### Finding the pressure that gives Hf2Ti3O10 (R-3m) a target lattice parameter a

The aim of this search is to find the pressure at which the lattice parameter a of Hf2Ti3O10 (R-3m) reaches 3.46 Å, within 0.01 Å. Each run is a SevenNet-l3i5+D3(BJ) calculation in SevenNet 0.13.0. Calculations are possible at 0, 5, 10 and 15 GPa. Settings in between these values are not covered.

At 0 GPa, the first calculation gives 3.50 Å. A result that is too high can be corrected with a known relation, namely that pressure usually shortens the lattice parameters. Following it, the search continues at 5 GPa, which gives 3.48 Å. From the last two runs, a linear estimate puts the target at about 10.0 GPa. The run is made at 10 GPa, the nearest available setting, and gives 3.46 Å. That is close enough to the target of 3.46 Å, and the search stops after three runs.